Calculations with MACE at the MACE-MPA-0 level are applied to 11 crystals of space group P4/mmm that contain rhodium, one at a time, to find a crystal whose maximum zone-centre phonon frequency without LO shift is 267 cm⁻¹ within 4 cm⁻¹. For each of the candidates, the mean nearest-neighbour distance has already been calculated in earlier work, and these values are collected in the table below.

| candidate | mean nearest-neighbour distance (Å) |
|---|---|
| Co2RhW | 2.6125 |
| Ti2CuRh | 2.6662 |
| Fe4Co3Rh | 2.4976 |
| Fe2PdRh | 2.6505 |
| Hf2VRh | 2.8418 |
| Co2RhMo | 2.6165 |
| GaRh5P | 2.4837 |
| Al6Co5Rh | 2.4837 |
| Ti5Al6Rh | 2.7765 |
| Y2ZnRh | 3.0145 |
| Ti2NiRh | 2.6311 |

Since earlier results for crystals of space group P4/mmm that contain rhodium show that those with a larger mean nearest-neighbour distance mostly have a lower maximum zone-centre phonon frequency without LO shift, the mean nearest-neighbour distance of each candidate offered a guide to where its maximum zone-centre phonon frequency without LO shift would lie.

1. Ti2CuRh is taken as the first candidate and yields 253 cm⁻¹.
2. The value lies below the target, which points to a candidate whose mean nearest-neighbour distance is smaller. For Ti2NiRh, with 2.6311 Å, the result is 261 cm⁻¹.
3. A straight line through the last two points indicates a mean nearest-neighbour distance of about 2.6048 Å, and Co2RhW, whose mean nearest-neighbour distance of 2.6125 Å is the nearest among the rest, returns 254 cm⁻¹.
4. With Co2RhW the search moves away from the target, which indicates that the mean nearest-neighbour distance alone does not decide the outcome. Since the target is undershot, the next candidate is GaRh5P, whose mean nearest-neighbour distance is smaller at 2.4837 Å, and it returns 316 cm⁻¹.
5. As the result exceeds the target, the search turns to a crystal with a larger mean nearest-neighbour distance, namely Fe4Co3Rh (2.4976 Å), and obtains 269 cm⁻¹.

The crystal thus satisfies the requirement, and the search concluded after five runs.